The target was a volume per atom of 24.240 Å³ for MgZnCd4Se6 (Pm), within 0.200 Å³, reached by varying the share of Se replaced by S. The calculations used LDA in VASP. Runs were possible only at 0, 16.7, 50, 83.3 and 100 %.

The search started at 0 %, which gave 25.984 Å³.

An initial value above the target, obtained at the limit of the range, left settings on only one side to try. Next was 16.7 %: 25.424 Å³.

A straight line through the two latest runs gave about 52 % for the target, so the next run was at 50 %, the closest available. It gave 24.299 Å³.

This was close enough to 24.240 Å³ to end the search. In total it took three runs.